Using VASP with PBE, we search for the biaxial strain in the (001) plane at which the volume per atom of HfSiSnO6 (P2) equals 20.73 Å³, allowing 0.03 Å³. Runs can be performed at -2, -1, 0, +1 and +2 %, but not at any intermediate setting.

Starting at 0 %, we obtain 20.40 Å³. The value we have is too low, and stretching a crystal usually gives it more volume. This places the next run at +1 %, which returns 20.56 Å³.

The last two runs suggest, on a straight line, a setting of about +2.1 %. We use +2 % and get 20.72 Å³. This lies within the tolerance, which completes the search.